Calculations with PET-OMat-S in UPET 0.3.1 are used to find a pressure for MgZnNi (Imma). At that setting, the lattice parameter c should equal 6.789 Å within 0.010 Å. Runs are possible at 0, 3, 6, 9 and 12 GPa, and at no other setting.

We begin at 0 GPa. The result is 6.851 Å. So far the result is too high. It is known that pressure usually shortens the lattice parameters. The search therefore moves to 3 GPa. The value there is 6.787 Å. This lies within the tolerance of the target, so the search ends. By interpolation, the setting for exactly 6.789 Å is about 2.91 GPa.